## Finding a crystal with a chosen maximum zone-centre phonon frequency without LO shift among crystals of space group R-3m

There are 10 crystals of space group R-3m to choose from. We look for one with a maximum zone-centre phonon frequency without LO shift of 91.53 cm⁻¹, within 20.00 cm⁻¹. The maximum zone-centre phonon frequency without LO shift is calculated with MACE-MPA-0 in MACE, one candidate at a time. We already have the mean atomic mass of each candidate. The table shows these values.

\begin{tabular}{lr}
\hline
candidate & mean atomic mass (u) \\
\hline
SrSn2As2 & 95 \\
Mg4CdO5 & 29 \\
GaAuS2 & 83 \\
Hg2BiBr & 173 \\
SiGe & 50 \\
ZrTa & 136 \\
FeNi2Pt2 & 113 \\
Fe3Bi3S8 & 75 \\
Ni3RuSi8 & 42 \\
Ba2In2HgO6 & 73 \\
\hline
\end{tabular}

Earlier results for crystals of space group R-3m show a trend. Those with a higher mean atomic mass mostly have a lower maximum zone-centre phonon frequency without LO shift. We use this to choose the next candidate.

GaAuS2 is calculated first. Its maximum zone-centre phonon frequency without LO shift is 408.17 cm⁻¹.

This is too high. So we pick a crystal with a higher mean atomic mass: Hg2BiBr, with 173 u. It gives 63.67 cm⁻¹.

Too low. We move to a lower mean atomic mass and choose FeNi2Pt2 (113 u). The result is 268.08 cm⁻¹.

The last result is too high. We therefore try ZrTa, whose mean atomic mass of 136 u is higher. This gives 79.43 cm⁻¹.

The tolerance is met. We have found the crystal we were looking for.